## Band gap of Zn2Sn2AsP3 (C2) as a function of biaxial strain in the (010) plane

Using PBEsol+U in VASP, runs at several settings of the biaxial strain in the (010) plane are made until the band gap of Zn2Sn2AsP3 (C2) lies within 0.003 eV of 0.751 eV. The geometries were taken from an earlier relaxation with PBEsol. Calculations are available only at -1, 0, +1 and +2 %.

At 0 %, the first run yields 0.743 eV.

The value is below the target. Since a single run gives no direction, a second run follows at -1 %, with 0.760 eV. None of the available settings gives a result within the tolerance. The target 0.751 eV lies between the results of the neighbours -1 % and 0 %. The closer one is 0 %, at 0.743 eV. A linear estimate places the target at about -0.5 %.